We searched 14 crystals that contain aluminium for a Young's modulus of 110.3 GPa within 9.0 GPa, calculating one candidate at a time with PET-OMat-S in UPET 0.3.1. The mean nearest-neighbour distance of each candidate is known from earlier calculations and listed below.

```
candidate    structure  mean nearest-neighbour distance (Å)
Al3Ga2As2P3        R3m                                 2.41
Y2AlN3          I4/mmm                                 2.13
AlIn2SbP2         I4mm                                 2.62
Al8Ag3Au4Pt         P1                                 2.61
Y2Sc2AlInN6         Cm                                 2.22
TiNbAl2Co4       P-4m2                                 2.52
TaAl6Cu2Mo2         Cm                                 2.63
Al2SbAs          P-4m2                                 2.56
AlIn5Ni2          P2/m                                 2.76
Sc5Al2N7          C2/m                                 2.16
Al2InP3         Cmc2_1                                 2.41
Li2AlGaTe4          Pc                                 2.68
AlIn7Sb2As6         Pm                                 2.65
Nb3AlAgMo3        Pmm2                                 2.58
```

The choice is guided by earlier results for crystals that contain aluminium: where the mean nearest-neighbour distance is larger, the Young's modulus is mostly lower. First up is AlIn5Ni2: 32.0 GPa. Too low. Next is Al8Ag3Au4Pt, with the smaller mean nearest-neighbour distance of 2.61 Å, giving 73.8 GPa. From a straight line through the last two points, the mean nearest-neighbour distance should be near 2.48 Å. We choose TiNbAl2Co4, with 2.52 Å, and obtain 94.7 GPa. Since the value is too low, we pick Al3Ga2As2P3 with its smaller mean nearest-neighbour distance (2.41 Å) and obtain 110.0 GPa. This lies close enough to the target of 110.3 GPa, which makes this crystal the answer.